The density should be 7.82 g/cm³, within 0.20 g/cm³. Candidates: 15 crystals that contain sulfur, calculated in turn with CHGNet 0.3.0 in the chgnet package.

Candidates with their known mean atomic mass:

```
candidate	structure	mean atomic mass (u)
MgSO	R3m	24
Ge6SeS5	C2/m	56
V3S4	P6_3/m	40
Pb4Se3S	Pm-3m	137
SnS	zinc blende	75
Sn8SeS7	P2/m	78
HgS	P6_3mc	116
Li2S	antifluorite	15
MgCdSeS	Pmm2	62
Ba2CuS3	P-6	72
Zr3HfS8	P1	59
Hf2SeSF4	P4/mmm	68
V3GeS4O	P-6m2	41
MgZn4S5	R3m	45
PtTeS	F-43m	118
```

For crystals that contain sulfur, earlier results link mean atomic mass and density: where the mean atomic mass is higher, the density is mostly higher as well. This sets the order of the search.

First candidate: Hf2SeSF4, density 5.11 g/cm³. Below target. Next is HgS, with a higher mean atomic mass of 116 u: 7.15 g/cm³. Linear estimate: target near mean atomic mass 132 u. Pb4Se3S, at 137 u, is closest among those left and gives 7.77 g/cm³. This crystal is the one that was looked for, and the search ends.